The aim here is to find the biaxial strain in the (100) plane that gives TaMo (Cmmm) a maximum zone-centre phonon frequency without LO shift of 202.1 cm⁻¹, within 0.8 cm⁻¹. I ran the calculations with PET-OMat-S in UPET. Runs can be done at 0, +0.75, +1.5 and +2.25 % and at no other setting.

My first run was at +2.25 %. It gave 192.1 cm⁻¹. The first run, made at the limit of the available settings, produced a value that was too low. All remaining candidates therefore lay on one side of it, and of these I took +1.5 %, which gave 196.7 cm⁻¹. Following a straight line through the last two runs leads to about +0.62 %. The nearest available setting, +0.75 %, gave 201.8 cm⁻¹. Since this lies within the tolerance, no further runs were needed. The search took three runs in total.